One candidate at a time, PBEsol runs in GPAW 26.7.0 look for a crystal among 9 crystals of three elements with a mean nearest-neighbour distance of 2.67 Å, within 0.03 Å.

Known mean atomic mass of the candidates:

```
candidate  structure  mean atomic mass (u)
CoNi3H4        Pm-3m                 29.88
Mn3Al5Ag2     P4/mmm                 51.55
Ni4Cu5Pt      P4/mmm                 74.76
ZrZn2In       P4/mmm                 84.20
TaMn2Al      Heusler                 79.45
K2TeCl6        Fm-3m                 46.50
Ti3CN2          Cmcm                 30.60
CuAg3Ru4        R-3m                 98.93
Ge3PbSe8        Cmmm                 88.07
```

Earlier results for crystals of three elements show that a higher mean atomic mass mostly goes with a larger mean nearest-neighbour distance, which guides the choice. First candidate: CoNi3H4, with a mean nearest-neighbour distance of 1.83 Å. The result is too low. Next comes CuAg3Ru4, whose mean atomic mass is higher (98.93 u). It gives 2.68 Å. This is the crystal that was wanted, and the search ends.